Searching crystals of space group P3m1 that contain sulfur for a given maximum zone-centre phonon frequency without LO shift

Here the aim is to find, among 9 crystals of space group P3m1 that contain sulfur, one with a maximum zone-centre phonon frequency without LO shift of 295.46 cm⁻¹, within 5.00 cm⁻¹. The calculations use PET-MAD-S 1.6+D3(BJ) in UPET and cover one candidate at a time.

The table below lists the bulk modulus of each candidate. These values come from earlier calculations.

```
candidate,bulk modulus (GPa)
SiSnSe3S,37.01
Sn4Se3S5,38.06
In4Se3S,30.43
In8Te2Se3S3,28.59
Hf3TiSe4S4,28.69
Ga2In2Se3S,32.60
GeSnSe3S,39.40
Mg3CdSeS3,57.49
Sn4SeS7,39.57
```

Earlier work on crystals of space group P3m1 that contain sulfur gives a rule. A higher bulk modulus mostly means a higher maximum zone-centre phonon frequency without LO shift. The search follows this rule.

1. Mg3CdSeS3 is the first candidate. Its maximum zone-centre phonon frequency without LO shift is 400.81 cm⁻¹.
2. The result is too high. The next candidate is GeSnSe3S, with a lower bulk modulus of 39.40 GPa. It gives 341.86 cm⁻¹.
3. This lies above the target. A crystal with a lower bulk modulus is tried next: Ga2In2Se3S, at 32.60 GPa. The result is 302.81 cm⁻¹.
4. On a straight line through the last two points, the target lies at a bulk modulus of about 31.32 GPa. In4Se3S, with 30.43 GPa, is nearest among those left. Its result is 273.08 cm⁻¹.

The wanted bulk modulus lies between 30.43 GPa and 32.60 GPa, judging by the results and the rule that guided the search. No untried candidate falls in this range. The search therefore ends here, after four runs. The closest value was 302.81 cm⁻¹, for Ga2In2Se3S.